We want the strain along [111] under uniaxial stress at which the density of InN (zinc blende) reaches 6.607 g/cm³, within 0.007 g/cm³, and we find it with PBE calculations in VASP. The settings we can actually compute are -2, -1, 0, +1 and +2 %, and that is the full list.

We start at 0 % and get 6.637 g/cm³.

Right now we are too high. Here the physics helps: stretching a crystal usually lowers its density. That points us to +2 %, which gives 6.566 g/cm³.

Fitting a straight line to the last two results, we land at roughly +0.8 %. The closest setting is +1 %, and there we get 6.602 g/cm³.

We now hit 6.607 g/cm³ within the tolerance, which finishes the search after three runs.